**Screening crystals that contain sulfur by their band gap**

The task is to pick, from 9 crystals that contain sulfur, one with a band gap of 3.419 eV, allowing 0.100 eV either way. The band gap of each candidate is calculated with GLLB-SC in GPAW 26.7.0, one at a time. Keep in mind that a different method, PBE, was used to relax the crystal structures before these calculations were done.

The mean atomic mass is already known for every candidate and is listed in the table below.

```
candidate   structure  mean atomic mass (u)
Cd4TeS3         P-43m                 84.18
MgZn3SeS3          Pm                 49.45
MgCdTeS           R3m                 74.09
InPS4             I-4                 45.67
Pb2TeS             Pm                143.51
ZnS              P3m1                 48.72
Mg3Se2S          P3m1                 43.82
ZnCdSeS    I2_12_12_1                 72.21
Pb4TeSe2S          Pm                143.30
```

For crystals that contain sulfur, earlier results show that the mean atomic mass and the band gap mostly move in opposite directions, so that a higher mean atomic mass goes with a smaller band gap. We used this trend to pick the next candidate.

1. We start with InPS4. Its band gap is 4.043 eV.
2. That is too high. The next candidate should have a higher mean atomic mass, so we choose ZnCdSeS, with 72.21 u, and obtain 2.057 eV.
3. A straight line through the last two results puts the target at a mean atomic mass of about 54.01 u. Of the candidates left, MgZn3SeS3 comes nearest, with 49.45 u, and it gives 3.347 eV.

With this result the crystal meets the requirement, and the search stops.